The aim here is to find the biaxial strain in the (0001) plane at which LuYO3 (P3m1) has a density of 7.628 g/cm³, within 0.020 g/cm³. The calculations use PBE in CP2K. The available runs cover -3, -1.5, 0, +1.5 and +3 %, and nothing in between or beyond.

The search begins at -1.5 %, with a result of 7.843 g/cm³.

The value so far is too high. Since stretching a crystal usually lowers its density, the next setting to try is +1.5 %, which gives 7.634 g/cm³.

That result is within the tolerance, which ends the search.